I want to find, among 8 crystals that contain boron, one with a bulk modulus of 124 GPa, within 3 GPa. I compute the candidates one after another with r2SCAN+D3(BJ) in GPAW 26.7.0. Known values of the volume per atom, from earlier calculations, for each candidate:

```
candidate,structure,volume per atom (Å³)
AlBP2,R3m,15.9
SrB6,Pm-3m,10.4
CaB6,Pm-3m,10.0
BP,zinc blende,11.5
BP,wurtzite,11.6
AlBAs2,R3m,18.1
Al3BAs2P2,P3m1,19.3
GaBP2,P-4m2,15.6
```

Among crystals that contain boron, a larger volume per atom has mostly gone with a lower bulk modulus in earlier results. I let this guide my choice.

My first calculation is for AlBAs2. It gives 94 GPa. Since the result falls short of the target, I choose GaBP2, with a smaller volume per atom of 15.6 Å³. It yields 123 GPa. With this crystal the target is met, and I end the search after two runs.